# A minimum direct gap to order: picking from crystals of three elements

One by one, 9 crystals of three elements can be calculated with PBEsol in SIESTA 5.4.2. The question is which of them has a minimum direct gap of 2.7 eV, within 0.1 eV.

Earlier calculations give the volume per atom of each candidate, as listed below.

| candidate | volume per atom (Å³) |
|---|---|
| YAuO2 (P6_3/mmc) | 16.3 |
| KSnP (P6_3mc) | 29.2 |
| MgSiN2 (R-3m) | 8.5 |
| LuAlO3 (P2_1/m) | 11.2 |
| NaInSe2 (R-3m) | 24.1 |
| TiGeO3 (cubic perovskite) | 11.4 |
| MgZnS2 (R3m) | 21.0 |
| CuInS2 (I-42d) | 21.2 |
| WMoO6 (P2_1) | 13.6 |

The search is guided by earlier results for crystals of three elements, in which a larger volume per atom usually came with a smaller minimum direct gap. For MgSiN2, the first candidate, the result is 5.0 eV. The result lies above the target. We move to a crystal with a larger volume per atom, MgZnS2 (21.0 Å³), and get 2.5 eV. The result lies below the target. We move to a crystal with a smaller volume per atom, YAuO2 (16.3 Å³), and get 2.7 eV. The value lies within the tolerance, which makes this crystal the answer to the search.